Which of 9 crystals of three elements has a reflectance at 589 nm of 57 %, to within 2 %? We calculate the reflectance at 589 nm one candidate at a time with PBEsol in VASP. The table below lists the band gap of each candidate, taken from earlier calculations.

```
candidate,band gap (eV)
Ga3InS6 (P1),1.78
Ge2PN3 (P2_1),0.68
Be8S7O (Imm2),2.58
YAlO3 (cubic perovskite),2.80
LaYO3 (cubic perovskite),2.04
TiSnBr6 (Fm-3m),1.25
CaHF (P4_222),3.21
Be4SO3 (Imma),3.85
Cu4AuSn (C2),0.00
```

The choice is guided by a trend seen in earlier results for crystals of three elements: a larger band gap mostly means a lower reflectance at 589 nm.

Our first choice is Be8S7O, with a result of 18 %. Since the value is too low, we move to Cu4AuSn, which has a smaller band gap (0.00 eV). The result is 70 %. A linear estimate from the last two results places the target near a band gap of 0.65 eV. The closest remaining candidate is Ge2PN3, with 0.68 eV. It gives 37 %. We did not find the crystal we were looking for. The results and the guiding rule narrow the band gap down to the range from 0.00 eV to 0.68 eV, yet no untried candidate on our list sits inside it. Of everything computed, Cu4AuSn's value of 70 % came closest.